At which strain along [001] under uniaxial stress does the volume per atom of TiNbN2 (P4/mmm) reach 10.323 Å³, within 0.010 Å³? I answer this with PBE calculations in CP2K 2026.2. Runs are available at -1.6, -0.8, 0, +0.8 and +1.6 % and at no other settings.

Starting at −1.6 %, I get 10.213 Å³.
Result so far: too low. It is known that stretching a crystal usually gives it more volume, which points to −0.8 %. That run gives 10.269 Å³.
Drawing a straight line through the last two results puts the target near −0.03 %. At 0 %, the nearest setting, I obtain 10.320 Å³.
That is within the tolerance, so the search ends here.